To establish the share of O replaced by N at which the gap between filled and empty levels of Si3SnO8 (Cmmm) equaled 0.085 eV to within 0.080 eV, a series of LDA calculations was run in Quantum ESPRESSO. Only the settings 0, 3.12, 6.25 and 12.5 % were available for the calculations.

The search began at 0 %, which gave 3.678 eV.

With the first result too high at an end of the available range, all remaining candidates lay on a single side. 6.25 % was tried next and gave 0.267 eV.

The last step went in the right direction but not far enough, so the next run was made further on, at 12.5 %. It gave 0.062 eV.

The result was accordingly accepted as matching the target of 0.085 eV, and the search was stopped.

From interpolation between the runs, the exact target of 0.085 eV was estimated at about 11.80 %.